# Tuning InI (single layer) to a wanted lattice parameter a by varying the share of I replaced by Cl

To find the share of I replaced by Cl that brings the lattice parameter a of InI (single layer) to 4.431 Å (within 0.030 Å), I ran a series of PBE calculations with GPAW 26.7.0. You can't pick an arbitrary value here. Runs are possible only at 0, 37.5, 50, 75 and 100 %.

The run at 50 % is the starting point, and it yields 4.793 Å. Too high, but a single run doesn't show the trend. A second run at 37.5 % gives 4.817 Å. The result moved away from the target, so I went the other way, to 75 %, which gives 4.646 Å. Right direction, not far enough yet. The run at 100 % gives 4.434 Å. That meets the target within the tolerance, and the search ends here.

Below is a summary of every calculation mentioned above, listed in the order it was done.

| share replaced (%) | a (Å) |
|---|---|
| 50 | 4.793 |
| 37.5 | 4.817 |
| 75 | 4.646 |
| 100 | 4.434 |